Determination of the biaxial strain in the (0001) plane required for a target volume per atom in TiV3O6 (R3)

The volume per atom of TiV3O6 (R3) was calculated with the unnamed code at the PBEsol level for several values of the biaxial strain in the (0001) plane, until a value of 9.63 Å³ was reached within 0.01 Å³. Only the settings -0.5, 0, +0.5 and +1 % could be sampled in the calculations.

The first calculation, performed at 0 %, yielded 9.68 Å³. The value obtained so far was too high. Since stretching a crystal usually gives it more volume, the search moved to -0.5 %, which gave 9.63 Å³. The target of 9.63 Å³ is thus met within the tolerance, and the search was concluded after two runs.